Using PBE in SIESTA, I calculate the volume per atom of 12 crystals that contain hydrogen one at a time until one reaches 21.3 Å³ within 0.8 Å³.

For every candidate, the mean atomic mass is known in advance and given below.

\begin{tabular}{lr}
\hline
candidate & mean atomic mass (u) \\
\hline
ZrZnH6 (R-3m) & 20.33 \\
CsH (CsCl type) & 66.96 \\
CaGaSnH (P3m1) & 57.38 \\
NaAgPdH4 (P4/nmm) & 34.47 \\
Cu2PdH2 (I4/mmm) & 47.11 \\
ZrH (P4\_2/mmc) & 46.12 \\
GaSnPbH (P3m1) & 99.16 \\
FeCuH4 (Cmmm) & 20.57 \\
RbK3H4 (Pm-3m) & 25.85 \\
AlHO2 (Pnnm) & 15.00 \\
Rb2HCl (P4/mbm) & 51.85 \\
ZnCuH3 (cubic perovskite) & 26.39 \\
\hline
\end{tabular}

The choice follows what earlier results show for crystals that contain hydrogen, namely that the volume per atom tends to rise with the mean atomic mass. The search begins with AlHO2. Its volume per atom is 7.1 Å³. That is too low, so I take a crystal with a higher mean atomic mass next: CaGaSnH, whose mean atomic mass is 57.38 u. It gives 20.9 Å³. The result lies within the tolerance, so this crystal is the one sought.